**Search over pressure for a target volume per atom in VHI (P6_3/mmc)**

Task: find the pressure at which the volume per atom of VHI (P6_3/mmc) reaches 20.192 Å³, within 0.200 Å³. Calculations use PBE in VASP. The search is confined to 0, 2, 4 and 8 GPa, since runs are possible at these settings only.

Run 1 at 0 GPa: 23.660 Å³. The result so far is too high, and pressure lowers the volume per atom. On that basis the search continues with 4 GPa, which returns 21.560 Å³.

Fitting a straight line to the last two results puts the target near 6.6 GPa. A run at 8 GPa, the nearest available setting, yields 20.173 Å³. This agrees with the target within tolerance, which ends the search.